### Looking through crystals that contain indium for a given formation energy

Of 12 crystals that contain indium, I want the one whose formation energy is -0.869 eV/atom, within 0.050 eV/atom. Calculations with PBEsol in VASP are done for one candidate at a time. The mean nearest-neighbour distance of each candidate is known from earlier calculations and is listed below.

\begin{tabular}{lr}
\hline
candidate & mean nearest-neighbour distance (Å) \\
\hline
In3SbP2 (Pm) & 2.59 \\
AlInBiAs (R3m) & 2.58 \\
Y2Sc3Al3InN9 (P31m) & 2.17 \\
Y2AlInN4 (P3m1) & 2.08 \\
YAlIn2N4 (I-4m2) & 2.16 \\
In2CuAuO4 (C2/m) & 1.99 \\
Y2GaInN4 (P2/m) & 2.29 \\
MnIn2PbTe4 (I-42m) & 2.87 \\
TbZn2In (Heusler) & 2.93 \\
InCuW2O8 (C2/c) & 1.90 \\
CeIn3Ag2Rh (P-4m2) & 2.79 \\
Ga5InSb6 (R3) & 2.66 \\
\hline
\end{tabular}

The choice is guided by earlier results for crystals that contain indium. In these, crystals with a larger mean nearest-neighbour distance mostly also have a higher formation energy. The first candidate is CeIn3Ag2Rh, and its formation energy comes out as -0.181 eV/atom. Above target. The next choice is Y2GaInN4, with a smaller mean nearest-neighbour distance of 2.29 Å, giving -0.887 eV/atom. This is the crystal that was looked for, so the search ends here.